The aim is to identify, among 11 crystals that contain aluminium, one with an effective hole mass of 0.34 mₑ (within 0.02 mₑ), calculating candidates one after another with PBEsol in GPAW.

For reference, the table below lists the minimum direct gap of all candidates, taken from earlier calculations.

| candidate | structure | minimum direct gap (eV) |
|---|---|---|
| Sc4AlInN6 | C2/m | 1.61 |
| AlAgSe2 | I-42d | 1.06 |
| AlAuSeS | Cc | 1.67 |
| KAlSi | half-Heusler | 0.30 |
| Al4GeSb2Se | I-42m | 0.68 |
| Ga3AlAs4 | Pmm2 | 0.72 |
| Al2GaBAs4 | P-42m | 0.94 |
| Al2InN3 | Cmc2_1 | 2.24 |
| AlGa3SbAs3 | Cm | 0.35 |
| ZnAlInTe2S2 | C2 | 0.96 |
| Al2SbAs | F-43m | 0.51 |

For crystals that contain aluminium, earlier results indicate that the effective hole mass is mostly larger where the minimum direct gap is larger. This relation was used to choose candidates.

1. The first candidate is Ga3AlAs4, with a calculated effective hole mass of 0.11 mₑ.
2. Since the value falls short, a candidate with a larger minimum direct gap comes next. That is Sc4AlInN6 (1.61 eV), which gives 0.49 mₑ.
3. From a straight line through the two most recent results, the target corresponds to a minimum direct gap of roughly 1.26 eV. The nearest remaining candidate, AlAgSe2 (1.06 eV), gives 0.33 mₑ.

The search thus ends with this crystal, which meets the target within the tolerance.